There are 13 candidates, all crystals of space group Pm. The goal is a formation energy of -1.165 eV/atom, with a tolerance of 0.040 eV/atom. Calculations use PBE+D3(BJ) in VASP 6.6.1, one crystal at a time.

The volume per atom of every candidate is known from earlier calculations. It is listed below.

| candidate | volume per atom (Å³) |
|---|---|
| Li2H2SO | 10.45 |
| TiSn3Se5S3 | 23.47 |
| Mo2Sn2SeS7 | 20.19 |
| ZrHfS6 | 20.04 |
| Pt4Te3Se4S | 21.06 |
| TiVTe2Se2 | 22.18 |
| Sb2Te2Se | 29.77 |
| In8Te3Se3S2 | 30.83 |
| ZrTaTeS3 | 21.90 |
| Bi4Sb4Te5Se6S | 29.20 |
| ReMoSeS3 | 17.60 |
| WSnSeS3 | 21.15 |
| ZrPtP2Br2 | 21.78 |

The choice is guided by earlier results for crystals of space group Pm. There, a larger volume per atom usually means a higher formation energy. Candidate one is Pt4Te3Se4S. Result: -0.369 eV/atom. The result is too high. Next is Li2H2SO, with a smaller volume per atom (10.45 Å³). It gives -1.149 eV/atom. The result matches -1.165 eV/atom. This crystal is the answer.